The task is to find the biaxial strain in the (0001) plane at which NiPd (P-3m1) has a density of 10.366 g/cm³, within 0.020 g/cm³. I use MACE-MPA-0 calculations in MACE for it. I can run the calculations at -3, -2, -1 and 0 % and at no other settings.

The first run, at 0 %, gives 10.246 g/cm³. So far the value comes out too low. I choose -1 % next because stretching a crystal usually lowers its density, and it gives 10.370 g/cm³. That is within the tolerance, and the search stops here. Interpolating between the results, I estimate exactly 10.366 g/cm³ at about -0.97 %.